We want the transverse strain of AlN (wurtzite) to come to -0.19 %, within 0.04 %, by changing the strain along [11-20] under uniaxial stress. Calculations with PBE in GPAW show when it does. Keep in mind that runs can be done at -1.5, -0.75, +0.75 and +1.5 % and nowhere in between.

The search begins at -1.5 %, which gives 0.36 %.

The value is too high. Since a crystal that is stretched in one direction usually shrinks across it, the next setting to try is +0.75 %, which gives -0.19 %. So the answer is +0.75 %, where the result is -0.19 %. That took two runs.